# Biaxial strain in the (001) plane as a control on the mean nearest-neighbour distance of Zr2HfTiO8 (I-4)

Using r2SCAN in VASP 6.6.1, we look for the biaxial strain in the (001) plane that brings the mean nearest-neighbour distance of Zr2HfTiO8 (I-4) to 1.998 Å, allowing a tolerance of 0.001 Å. It should be kept in mind that the calculations were restricted to 0, +1, +2 and +3 %.

Starting at +2 %, the result is 1.991 Å. The current value is too low, and the physics offers a clear guide here: stretching a crystal usually moves its atoms apart. Following this, the search turns to +3 %, where the value is 1.999 Å. This meets the target of 1.998 Å within the tolerance, which concludes the search after two runs. Between the calculated points, exactly 1.998 Å corresponds to roughly +2.87 %.